This entry records the search for a crystal, among 12 crystals that contain iridium, with a transverse speed of sound of 2.716 km/s, within 0.050 km/s. The transverse speed of sound is calculated with PET-OMat-S in UPET 0.3.1, one candidate at a time.

The table below shows the volume per atom of each candidate, as obtained in earlier calculations.

| candidate | structure | volume per atom (Å³) |
|---|---|---|
| Sr3Ir2S7 | C2/m | 22.1 |
| Ni2Ir3Si10 | I4/mmm | 14.7 |
| MnFe2Ni5Ir4 | Pmmm | 12.4 |
| Ni2IrSi2Ge | Pm | 13.0 |
| CoCu2RhIr2 | Pmm2 | 13.1 |
| NiIrGe2 | Pmn2_1 | 15.0 |
| AlCuIr | half-Heusler | 15.3 |
| NiIrSi4 | R-3m | 14.5 |
| Co2Ir | Immm | 11.9 |
| Co2IrRu | P4/mmm | 12.4 |
| Pd3PtIr2Ge3 | Pm | 15.5 |
| PdPt2IrSi4 | Pm | 15.0 |

The search is guided by earlier results for crystals that contain iridium: in these, a larger volume per atom is mostly accompanied by a lower transverse speed of sound. NiIrSi4 is taken as the starting candidate, and its transverse speed of sound is found to be 2.189 km/s. Too low. The search turns to MnFe2Ni5Ir4, whose volume per atom of 12.4 Å³ is smaller, and finds 2.823 km/s. A straight line through the last two results puts the target at a volume per atom of about 12.8 Å³. Among the remaining candidates, Ni2IrSi2Ge comes nearest, with 13.0 Å³, and it gives 2.734 km/s. This crystal therefore meets the target of 2.716 km/s within the tolerance and is the one sought.